### Finding the strain along [100] under uniaxial stress that gives HfSi (Pnma) the wanted volume per atom

Goal: the strain along [100] under uniaxial stress that brings the volume per atom of HfSi (Pnma) to 17.11 Å³, within 0.01 Å³. Each run is a calculation with PBE in VASP. Runs are possible only at the following settings: -1, -0.5, 0, +0.5 and +1 %.

Starting at +0.5 %, the calculation gives 17.18 Å³.

The value so far is too high. Since stretching a crystal usually gives it more volume, the next run moves to -0.5 %, which gives 17.11 Å³.

This meets the target of 17.11 Å³ within the tolerance, which ends the search.